# A search for a target mean nearest-neighbour distance of MoTeSe (Pm) by adjusting the biaxial strain in the (001) plane

Calculations with rev-vdW-DF2 in VASP are used to find the biaxial strain in the (001) plane at which MoTeSe (Pm) has a mean nearest-neighbour distance of 2.603 Å, to within 0.001 Å. At settings other than -0.8, 0, +0.8 and +1.6 %, no runs could be done.

A first run at +0.8 % results in 2.610 Å. Up to this point the value was too high. It is known that stretching a crystal usually moves its atoms apart, so the search moved to 0 % and obtained 2.605 Å. Going in the same direction, the next run is at -0.8 %, since the last step was not large enough. The result is 2.600 Å. The search ended without a match. Between the adjacent settings -0.8 % and 0 % the result passes 2.603 Å, but neither setting is within the tolerance. The best is 0 %, with 2.605 Å, and a straight line between the two points reaches the target at about -0.32 %.